The question here is at which number of layers the electron affinity of GeSe (Pnma) reaches 3.4 eV, within 0.1 eV. We answer it with SCAN calculations in GPAW. Structural relaxation was done beforehand with rev-vdW-DF2. The choice is limited to 1, 2, 3 and 4 layers. Runs at other settings are not possible.

The first run, at 4 layers, gives 3.8 eV. Because the first run already sat at the end of the range and came out too high, every remaining setting lies on one side of it. We therefore continued with 3 layers and obtained 3.7 eV. Still short of the target, though the direction is right. A run at 1 layer gives 3.4 eV. The search stops at 1 layer, where the result of 3.4 eV meets the target. It took three runs in all.

For reference, every run is collected in the following table in the order it was carried out.

| layers | electron affinity (eV) |
|---|---|
| 4 | 3.8 |
| 3 | 3.7 |
| 1 | 3.4 |